# Locating the strain along [0001] under uniaxial stress that yields the required uniaxial stress in GdCo3B2 (P6/mmm)

To find the strain along [0001] under uniaxial stress giving GdCo3B2 (P6/mmm) a uniaxial stress of 3.82 GPa (tolerance 0.30 GPa), a series of SevenNet-l3i5 calculations was carried out in SevenNet. The settings open to calculation are limited to -3, -1.5, +1.5 and +3 %.

Starting at -3 %, the result is -3.24 GPa. At this stage the result is too low. It is known that more stretching needs more tensile stress, so the search moved to -1.5 %, which gave -1.64 GPa. On a linear estimate from the two latest runs, the target lies near +3.6 %. The nearest setting is +3 %, giving 3.67 GPa. As this is within the tolerance around the target, the search ends.